### Adjusting the share of Ga replaced by In to reach a wanted lattice parameter c in Al4Ga3As6P (Cm)

The lattice parameter c of Al4Ga3As6P (Cm) depends on the share of Ga replaced by In. We look for the share of Ga replaced by In at which it equals 12.478 Å, within 0.030 Å. All runs use PBE in SIESTA. The allowed settings are 0, 33.3, 66.7 and 100 %, and no others.

The first run is at 66.7 %. It gives 12.411 Å. The result is below the target. To learn which way the value moves, we run at 0 %. This gives 12.147 Å. Going that way made things worse. So we go the other way, to 100 %, and obtain 12.547 Å. Look at the neighbouring settings 66.7 % and 100 %. Their results bracket 12.478 Å. Both miss the tolerance. The best available choice is 66.7 %, at 12.411 Å. Interpolating linearly gives an estimate of about 83 %.